### Computational search for a given density of states near the Fermi level in films with (010) faces

Among 10 films with (010) faces, one with a density of states near the Fermi level of 0.636 states/eV per atom, within 0.030 states/eV per atom, is sought. The density of states near the Fermi level is calculated for one candidate at a time at the PBE level with Quantum ESPRESSO. The following table lists the candidates together with their mean nearest-neighbour distance, taken from earlier calculations.

| candidate | crystal structure | film | mean nearest-neighbour distance (Å) |
|---|---|---|---|
| CoNiPt(010) | Imm2 | 7.3 Å | 2.5064 |
| Zr2HfAl3Ni3(010) | Amm2 | 11.9 Å | 2.5539 |
| W4Mo(010) | Fmmm | 6.8 Å | 2.6911 |
| Hf2Nb3(010) | Fmmm | 4.9 Å | 2.7647 |
| CoAuSe4(010) | P2_1/c | 9.0 Å | 2.4229 |
| Hf4CN(010) | Cmmm | 7.6 Å | 2.2335 |
| ZrTa2C3(010) | Pmmn | 9.1 Å | 2.1795 |
| NbMo(010) | – | 9 Å, Mo at the surface | 2.7321 |
| AlNi2As(010) | Pmc2_1 | 5.7 Å | 2.3572 |
| TaNbCN(010) | Cm | 9.0 Å | 2.1483 |

The choice of candidates is guided by earlier results for films with (010) faces, in which those with a larger mean nearest-neighbour distance mostly show a higher density of states near the Fermi level.

For ZrTa2C3(010), chosen as the starting candidate, the density of states near the Fermi level is found to be 0.220 states/eV per atom.

The result lies below the target, and the next candidate is therefore CoAuSe4(010), whose mean nearest-neighbour distance is larger at 2.4229 Å. A value of 0.634 states/eV per atom is obtained.

This crystal is therefore the one sought, and the search was ended after two runs.